To find the biaxial strain in the (001) plane at which NaC (I4_1/acd) had a mean nearest-neighbour distance of 1.938 Å, within 0.001 Å, a series of PET-OMAD-S calculations was run in UPET. Runs were possible at 0, +0.75, +1.5 and +2.25 % and at no intermediate or further settings.

The search began at 0 %, which gave 1.927 Å. Because stretching a crystal usually moves its atoms apart, and the value obtained so far was too low, the appropriate next setting was +1.5 %. It gave 1.938 Å. The search was therefore finished, having reached 1.938 Å within the tolerance.